This page records a search among 13 crystals that contain titanium for a bulk modulus of 184 GPa, within 4 GPa. Each candidate is calculated in turn with PET-OMAD-S+D3(BJ) in UPET. For reference, volume per atom is listed below for all candidates, taken from calculations made earlier.

```
candidate          structure  volume per atom (Å³)
ZrTiN2Cl2               P2/m                  15.2
TiSiC2                P6_3mc                  11.4
TiSi3C4                  R3m                  10.8
Ba2TiSnO6              Fm-3m                  13.0
CaTiO3      cubic perovskite                  11.1
TiSnO4                  Cmmm                  11.1
TiSi3C4                 P3m1                  10.8
TiRhAs          half-Heusler                  16.0
BaTiO3      cubic perovskite                  12.3
TiSiGeN4                  Pm                  11.8
TiSiC2                  P3m1                  11.4
Ti3Si3N8                 P-6                  11.9
Ti2Pt2SiGe             P-4m2                  16.4
```

Previous calculations on crystals that contain titanium mostly show a lower bulk modulus for those with a larger volume per atom. The search was guided accordingly. The search is started with TiSnO4. Its bulk modulus is found to be 213 GPa. Since the value is too high, a larger volume per atom is looked for. BaTiO3 (12.3 Å³) is chosen and gives 178 GPa. The linear estimate from the last two results is a volume per atom of about 12.1 Å³. The remaining candidate nearest to that is Ti3Si3N8, at 11.9 Å³, and it gave 177 GPa. Against the rule of thumb, Ti3Si3N8 led further from the target, which shows that more than the volume per atom matters. The search is continued nonetheless. Since the value is too low, a smaller volume per atom is looked for. TiSiC2 (P6_3mc) (11.4 Å³) is chosen and gives 187 GPa. Since the result lies within the tolerance of the target, the search among the crystals is ended here, after four runs.